Selecting among crystals that contain selenium a crystal with a prescribed bulk modulus

From 8 crystals that contain selenium, a crystal is to be identified whose bulk modulus is 26.99 GPa, within 0.70 GPa. The bulk modulus is obtained one candidate at a time from revPBE calculations in SIESTA.

The table below lists the volume per atom of each candidate, as obtained in earlier calculations.

```json
[
  {"candidate": "CdPbSe2", "structure": "R-3m", "volume per atom (Å³)": 27.7},
  {"candidate": "MgCdSeS", "structure": "Pmm2", "volume per atom (Å³)": 27.5},
  {"candidate": "GaInCdSe4", "structure": "I-4", "volume per atom (Å³)": 29.8},
  {"candidate": "Pb2SeS", "structure": "P3m1", "volume per atom (Å³)": 30.4},
  {"candidate": "MgCd3Se4", "structure": "P3m1", "volume per atom (Å³)": 30.5},
  {"candidate": "CaCdSeS", "structure": "Pmm2", "volume per atom (Å³)": 31.7},
  {"candidate": "CdHgSeS", "structure": "Pmm2", "volume per atom (Å³)": 29.4},
  {"candidate": "ZnSe", "structure": "zinc blende", "volume per atom (Å³)": 25.0}
]
```

Among crystals that contain selenium, the bulk modulus has in earlier results mostly fallen as the volume per atom rises, and the search is guided accordingly. Starting with ZnSe, the calculated bulk modulus is 44.06 GPa. Since the value is too high, a candidate with a larger volume per atom is chosen, namely GaInCdSe4 (29.8 Å³). The calculation gives 27.32 GPa. The result matches the target of 26.99 GPa within the tolerance, so this crystal is the one looked for, found after two runs.